Among 11 crystals of space group Imm2, the aim was to find one with a band gap of 6.2 eV, within 0.2 eV. Each candidate was calculated separately with G0W0@PBE in VASP. The crystal structures used here had been relaxed beforehand with r2SCAN.

Before the search began, the mean atomic mass of each candidate was known. It is given below.

| candidate | mean atomic mass (u) |
|---|---|
| YScGaN3 | 40.93 |
| Si2Sn | 58.29 |
| HfTi2SnO8 | 43.41 |
| SrCaZr2O6 | 40.61 |
| Al3SbAsP | 51.43 |
| SiGe | 50.36 |
| AlIn2As3 | 80.23 |
| GaIn2P3 | 65.38 |
| B3As2P | 35.54 |
| YScAl2O6 | 28.38 |
| Al2GaAsP2 | 43.43 |

Earlier results for crystals of space group Imm2 showed that those with a higher mean atomic mass mostly had a smaller band gap, and this was used to guide the choice of candidates.

1. First, AlIn2As3 was calculated, giving a band gap of 1.0 eV.
2. This was too low, so a crystal with a lower mean atomic mass was chosen next: SrCaZr2O6, whose mean atomic mass was 40.61 u. It gave 5.3 eV.
3. The last two results, joined by a straight line, pointed to a mean atomic mass of about 32.32 u. The next candidate was therefore B3As2P, with 35.54 u, and it gave 1.8 eV.
4. Against the rule of thumb, B3As2P took the result further from the target. The mean atomic mass was clearly not the only thing that counted, and the search went on. To bring the value up, a candidate with a lower mean atomic mass was needed. The choice was YScAl2O6, at 28.38 u, and its result was 6.2 eV.

This identified the crystal that had been sought, so no more candidates were checked.